### Finding the share of Ag replaced by Au that sets the lattice parameter a of CuAg2Sn (Pmm2)

The target is a lattice parameter a of 4.7115 Å for CuAg2Sn (Pmm2), with a tolerance of 0.0010 Å. The share of Ag replaced by Au is varied, and each setting is calculated with MACE-MPA-0 in MACE 0.3.16. Only the values 0, 6.25, 12.5 and 25 % can be sampled in the calculations.

The search begins at 6.25 %, which gives 4.6989 Å.

The value is too low. With one run, the direction is not yet known. A second run at 0 % gives 4.6864 Å.

From a straight line through the last two points, the target lies at about 12.5 %. The run at 12.5 % gives 4.6997 Å.

The last two runs, joined by a straight line, point to about 23.6 %. At 25 %, the nearest available setting, the result is 4.7113 Å.

This is within the tolerance of the target. The search ends here.